**The band gap of WMo3O12 (Pm) as a function of strain along [100] under uniaxial stress**

We look for the strain along [100] under uniaxial stress at which the band gap of WMo3O12 (Pm) reaches 2.645 eV, within 0.060 eV, using HSE06@PBE in GPAW. All crystal structures used here come from an earlier relaxation with rev-vdW-DF2. The available settings are -2.4, -1.2, 0, +1.2 and +2.4 %, and runs are limited to these.

Starting at 0 %, the calculation yields 2.925 eV.

The value is above the target. With only one point, the direction is unclear, so we try +2.4 % and get 3.425 eV.

A straight line through the last two runs reaches the target at about -1.3 %. The nearest available setting is -1.2 %, which gives 2.629 eV.

The target of 2.645 eV is thus met within the tolerance after three runs.